The task is to find the volume per atom at which Li2O (antifluorite) has a pressure of 0.5 GPa. A deviation of 0.2 GPa is allowed. Each run uses LDA in the unnamed plane-wave code. Only a fixed set of settings is available. These are 7.521, 7.552, 7.978, 8.212, 8.344, 8.399 and 9.491 Å³.

The first run is at 8.344 Å³. It gives -7.6 GPa.

The result so far is too low. We know that a smaller volume means a higher pressure. So the next run uses 7.978 Å³. It gives -4.5 GPa.

The last two runs give a linear estimate of about 7.388 Å³. The nearest available setting is 7.521 Å³. There we get 0.5 GPa.

The result agrees with 0.5 GPa within the tolerance. The search ends after three runs.

Here are all of these runs in one table. The first row is the earliest run.

| volume per atom (Å³) | pressure (GPa) |
|---|---|
| 8.344 | -7.6 |
| 7.978 | -4.5 |
| 7.521 | 0.5 |